### Adjusting the shear strain between [100] and [001] to reach a target band gap in SiGe7Sn2C10 (C2)

Here we search for the shear strain between [100] and [001] that gives SiGe7Sn2C10 (C2) a band gap of 1.339 eV, to within 0.006 eV. The calculations are done with PBE, using GPAW. We cannot choose any setting we like here. The only ones we can run are 0, +0.75, +1.5 and +2.25 %.

The search starts at 0 %, where the result is 1.414 eV. A value that is too high at an extreme setting narrows the search a good deal: only the settings on one side are left. Following this, we move on to +0.75 %. The calculation gives 1.389 eV. A straight line through the last two runs reaches the target at about +2.25 %. The nearest setting available is +2.25 %, and it gives 1.287 eV. A linear estimate from the last two runs puts the target at about +1.49 %. The nearest setting we can use is +1.5 %, which gives 1.342 eV. Because this is within the tolerance, the search is finished after four runs.